**Setting the share of Cd replaced by Mn so that CdTe (zinc blende) has the required density**

Problem: at which share of Cd replaced by Mn does the density of CdTe (zinc blende) reach 5.340 g/cm³, to within 0.040 g/cm³? This is answered by calculations with PET-OMat-S in UPET 0.3.1. Restrict the search to 0, 25, 50, 75 and 100 %, since these are the only settings at which runs can be carried out.

We start at 75 % and obtain 4.919 g/cm³.

The result is too low. To find the direction a second run is needed: at 50 % it gives 5.159 g/cm³.

A straight line through the last two runs reaches the target at about 31 %. The nearest available setting is 25 %, which gives 5.350 g/cm³.

The result agrees with the target of 5.340 g/cm³ within the tolerance, so no further runs are needed.